# ScRu2 (P6_3/mmc): adjusting biaxial strain in the (10-10) plane to reach a given mean nearest-neighbour distance

The question is which biaxial strain in the (10-10) plane gives ScRu2 (P6_3/mmc) a mean nearest-neighbour distance of 2.6723 Å, allowing a deviation of 0.0020 Å. I answer it with VASP, at the r2SCAN level. I can only run calculations at the following settings: 0, +0.75, +1.5 and +2.25 %.

The first run, at +2.25 %, gives 2.6396 Å. The first run used a setting at one end of the available range, and its result was too low. Only the settings on one side of it are left, so I run +0.75 % next. It gives 2.6627 Å.

From the last two runs, a straight line points to about +0.13 %. At 0 %, the nearest available setting, the result is 2.6726 Å. With this value inside the tolerance, the search is complete after three runs.